Among 11 films that contain aluminium, the one with an electron affinity of 2.09 eV, within 0.05 eV, was sought by calculating one candidate after another with HSE06 in VASP 6.6.1. The geometries were taken from an earlier relaxation with PBEsol.

For each candidate, the band gap is already known from previous calculations and is shown below.

<table>
<tr><th>candidate</th><th>crystal structure</th><th>film</th><th>band gap (eV)</th></tr>
<tr><td>AlGaSbAs(11-20)</td><td>R3m</td><td>12.6 Å</td><td>1.3</td></tr>
<tr><td>Al4GaAs5(100)</td><td>I-4</td><td>18.0 Å</td><td>1.2</td></tr>
<tr><td>Al5Ga2In3N10(11-20)</td><td>–</td><td>8 Å, Ga at the surface</td><td>2.5</td></tr>
<tr><td>AlGa2Sb2As(010)</td><td>Imm2</td><td>4.2 Å</td><td>1.8</td></tr>
<tr><td>Al5GaN6(10-10)</td><td>–</td><td>9 Å, Al at the surface</td><td>4.1</td></tr>
<tr><td>Al5As4P(100)</td><td>I-4m2</td><td>4.0 Å</td><td>2.7</td></tr>
<tr><td>Al5Sb3As2(11-20)</td><td>–</td><td>11 Å, As at the surface</td><td>1.9</td></tr>
<tr><td>LiAlH4(110)</td><td>P-43m</td><td>5.7 Å</td><td>5.8</td></tr>
<tr><td>Al2GaSbAs2(11-20)</td><td>P3m1</td><td>4.1 Å</td><td>2.3</td></tr>
<tr><td>Al2PN(11-20)</td><td>P3m1</td><td>8.6 Å</td><td>2.0</td></tr>
<tr><td>AlInCu2O4(11-20)</td><td>P-3m1</td><td>7.7 Å</td><td>1.5</td></tr>
</table>

Earlier results for films that contain aluminium show that those with a larger band gap mostly have a smaller electron affinity, and this guided the choice of candidates. The first calculation, for AlGaSbAs(11-20), gives an electron affinity of 3.90 eV. To bring the value down, the search moves to a larger band gap and takes Al5GaN6(10-10) (4.1 eV), which gives 2.59 eV. Being too high, the result leads to LiAlH4(110), a candidate with a larger band gap of 5.8 eV. Its calculation gives 2.12 eV. The value is close enough to 2.09 eV to identify this crystal as the one sought, after three runs.